Search over biaxial strain in the (0001) plane for a target mean nearest-neighbour distance of SiGe6Sn3 (R3m)

Which biaxial strain in the (0001) plane gives SiGe6Sn3 (R3m) a mean nearest-neighbour distance of 2.499 Å, within 0.001 Å? Runs with LDA in SIESTA 5.4.2 settle it. You can run the calculation at -1, -0.5, 0, +0.5 and +1 %, but at no other setting.

The first run, at 0 %, gives 2.510 Å.

The value so far is too high. Since stretching a crystal usually moves its atoms apart, the next setting is −0.5 %, which gives 2.505 Å.

A straight line through the last two results points to roughly −1.10 %. We take −1 %, the nearest setting available, and get 2.499 Å.

That meets the target 2.499 Å within the tolerance. Search complete after three runs.